This section follows a search for the biaxial strain in the (001) plane that brings the minimum direct gap of MgSiO3 (C2/c) to 4.650 eV, with a tolerance of 0.004 eV, based on PBE runs in CP2K. Runs are available at -0.75, 0, +0.75 and +1.5 % and at no other settings, which means the setting in question can only be one of these.

Starting at 0 %, the calculation gives 4.707 eV. As the result is too high and the direction of change is not yet known, the next run is placed at +0.75 %, which yields 4.678 eV. From a straight line through the last two runs, the target should be reached at about +1.47 %. The next run is therefore made at +1.5 %, the nearest setting available, and gives 4.649 eV. Since the value is within the tolerance, the search ends at this run, having used three runs in total.

For reference, the runs discussed so far are listed below in chronological order.

| strain (%) | minimum direct gap (eV) |
|---|---|
| 0 | 4.707 |
| 0.75 | 4.678 |
| 1.5 | 4.649 |